Search among crystals that contain aluminium for a target minimum direct gap

This search looked among 10 crystals that contain aluminium for one with a minimum direct gap of 3.13 eV, within 0.09 eV. Candidates were calculated one after another using rev-vdW-DF2 in Quantum ESPRESSO. Before these calculations, all structures were relaxed with PBEsol.

The table below gives the known mean atomic mass of each candidate.

| candidate | structure | mean atomic mass (u) |
|---|---|---|
| YAlN2 | R3m | 36 |
| GaAlN2 | R3m | 31 |
| Al3Ga4As7 | P1 | 63 |
| ScAlN2 | R3m | 25 |
| AlBN2 | R3m | 16 |
| Al3As2P | P3m1 | 44 |
| Al4Ga2As5P | P3m1 | 54 |
| InAlN2 | R3m | 42 |
| AlBP2 | R3m | 25 |
| Al4SeS3 | Pm | 35 |

Candidates were chosen using a trend seen in earlier results for crystals that contain aluminium, where a higher mean atomic mass mostly came with a smaller minimum direct gap.

The search started from Al3As2P, which gave 2.11 eV. Being too low, this pointed to a crystal with a lower mean atomic mass. The choice was GaAlN2, with 31 u, and it gave 2.66 eV. A linear estimate from the last two results placed the target near a mean atomic mass of 20 u. The closest remaining candidate was AlBN2, at 16 u, which gave 3.99 eV. The value exceeded the target, so the search moved to a higher mean atomic mass, taking ScAlN2 (25 u). It gave 3.17 eV. The value was within the tolerance, so this crystal was taken as the result of the search.